Question: at which pressure does the minimum optical phonon frequency of Mg3SbP (P3m1) come to 127 cm⁻¹, within 1 cm⁻¹? I answer it with PBEsol calculations in VASP. I can only run the calculation at 0, 2, 4 and 6 GPa.

Starting point 0 GPa. Result: 109 cm⁻¹.

I started at one end of the available settings and the value was too low. Every remaining setting lies on one side. With 2 GPa the value is 116 cm⁻¹.

The last two points, joined by a straight line, put the target near 5.1 GPa. Closest available: 6 GPa. It gives 127 cm⁻¹.

This is close enough to 127 cm⁻¹. The search ends after three runs.